### GaAs (zinc blende): setting the ionisation energy by means of the thickness of a film with (110) faces

Which thickness of a film with (110) faces brings the ionisation energy of GaAs (zinc blende) to 4.927 eV, within 0.007 eV, was established by successive PBE calculations with GPAW. Only the settings 4.1, 8.1, 12.2 and 16.3 Å can be examined, as the runs are restricted to these values.

The search begins at 4.1 Å, where the value is 5.248 eV.

With the first run placed at one end of the range of settings and its result too high, the remaining candidates all lay on one side, and the following run, at 12.2 Å, gave 4.925 eV.

This is close enough to the target of 4.927 eV, and the search ended after two runs.